Question: which of 11 crystals that contain sulfur has a density of 2.64 g/cm³, within 0.20 g/cm³? The density is calculated for one candidate at a time, with r2SCAN+rVV10 in VASP. Candidates with their known mean atomic mass:

| candidate | structure | mean atomic mass (u) |
|---|---|---|
| TiS2 | CdI2 type | 37 |
| TiSnS4 | P-3m1 | 49 |
| WSeS | R3m | 98 |
| Zr2TeS3 | P3m1 | 68 |
| GaInS2 | P-6m2 | 62 |
| Na2S | antifluorite | 26 |
| MgS | rock salt | 28 |
| B2S3 | R-3c | 24 |
| PtSnS4 | P2/m | 74 |
| Mo4Te5SeS2 | Cm | 97 |
| TaNbTe3S | P3m1 | 115 |

Guide for the choice: in earlier results for crystals that contain sulfur, mean atomic mass and density mostly rise together.

First candidate: WSeS, with a density of 8.47 g/cm³. To bring the value down, B2S3 is chosen (mean atomic mass 24 u, lower). Result: 2.20 g/cm³. Drawing a straight line through the two latest points gives a mean atomic mass of roughly 29 u. MgS, with 28 u, is nearest and yields 2.69 g/cm³. This is the crystal that was looked for, so the search stops here.